Calculations with MACE-MPA-0 in MACE are used to find out at which biaxial strain in the (001) plane the mean nearest-neighbour distance of Si11Ge5 (Pm) equals 2.390 Å, to within 0.001 Å. The set of settings for which runs can be carried out is fixed to -1, -0.5, 0, +0.5 and +1 %.

The starting point is −0.5 %, and the result there is 2.378 Å. Because stretching a crystal usually moves its atoms apart, and the value so far is too low, the workflow moves to 0 %. This run gives 2.382 Å.

From the last two runs, a linear estimate puts the target at about +1.00 %. The run is made at +1 %, the nearest available setting, and gives 2.390 Å. This value matches 2.390 Å within the tolerance, which ends the search.